For BaCu2O2 (I4_1/amd) we ask which biaxial strain in the (100) plane gives an effective hole mass of 0.80 mₑ within 0.01 mₑ. The answer comes from a series of PBE calculations carried out in Quantum ESPRESSO. We can only run the calculation at the following settings: -4.5, -3, -1.5 and 0 %.

The first run, at 0 %, gives 0.96 mₑ.
The first run used a setting at one end of the range, and its value came out too high. That leaves only settings on one side, so the next run uses -1.5 %, which gives 0.90 mₑ.
A straight line through the last two runs reaches the target at about -4.0 %. The nearest setting available is -4.5 %, and it gives 0.81 mₑ.
This matches the target of 0.80 mₑ within the tolerance, so the search stops after three runs.